Which of the crystals that contain cobalt has the wanted volume per atom

We look for a crystal with a volume per atom of 12.723 Å³, allowing 0.200 Å³. There are 13 candidates, all crystals that contain cobalt. The calculations use MACE-MPA-0 in MACE, one candidate at a time. The table below gives the known mean atomic mass of each candidate.

```
candidate    structure  mean atomic mass (u)
Al10Co3PtRh         Pm                 49.64
AlFeCo2           Cmcm                 50.17
CoNi4Si5          Cmmm                 43.41
Mn3GaCo4          Cmmm                 58.78
Fe4Co4N         I4/mmm                 52.57
Co4Ir           I4/mmm                 85.59
Na2GaCoO4        P-3m1                 29.83
Co4NiCu             Cm                 59.66
CoNi2Cu2           R3m                 60.68
Co3Pt2Re3        P-6m2                140.70
CoBC             P-6m2                 27.25
CoNiPd2Ge4          Pm                 77.62
Co3PtSi3Ge          R3                 66.10
```

For crystals that contain cobalt, those with a higher mean atomic mass mostly have a larger volume per atom. This guides the choice.

The calculation for Al10Co3PtRh comes first. It gives a volume per atom of 15.777 Å³.

This is too high, so we need a lower mean atomic mass. Na2GaCoO4 has 29.83 u. Its result is 10.546 Å³.

The last two results give a straight line. The target lies at a mean atomic mass of about 38.07 u. Of the candidates left, CoNi4Si5 is closest (43.41 u). It gives 10.983 Å³.

Result: no crystal found. The runs so far and the search rule place the mean atomic mass between 43.41 u and 49.64 u. No untried candidate lies in that range. The closest value came from CoNi4Si5, with 10.983 Å³.